Task: among 13 crystals that contain aluminium, identify one whose maximum zone-centre phonon frequency without LO shift is 793 cm⁻¹ to within 20 cm⁻¹. The maximum zone-centre phonon frequency without LO shift is obtained with MACE-MPA-0+D3(BJ) calculations in MACE, one crystal at a time.

From earlier calculations, the volumes per atom of the candidates are as follows.

| candidate | structure | volume per atom (Å³) |
|---|---|---|
| Al4Te2SeS | P3m1 | 26.376 |
| AlP | wurtzite | 20.235 |
| ZnAl6SiN8 | Pm | 10.453 |
| Al2In2Sb3P | Pmm2 | 29.022 |
| Al2Ga6P7N | Pm | 18.948 |
| LuScAl2O6 | R3 | 9.921 |
| Al3Ga2Sb2As3 | Cm | 24.947 |
| MgHfAl2O6 | R32 | 9.433 |
| Al4InSb4P | I-4 | 27.608 |
| CaZrAl2O6 | I-42m | 9.860 |
| LaYAl2O6 | R32 | 10.594 |
| ZnAl2SnO6 | P-3m1 | 11.163 |
| NbAlSi2O8 | I-4m2 | 9.919 |

Earlier results for crystals that contain aluminium show that those with a larger volume per atom mostly have a lower maximum zone-centre phonon frequency without LO shift. This guides the choice.

We begin with Al4Te2SeS, which gives 400 cm⁻¹.

Since the value falls short of the target, we choose a smaller volume per atom: ZnAl2SnO6 (11.163 Å³), which gives 806 cm⁻¹.

That matches the target within the tolerance, and the search is complete after two runs.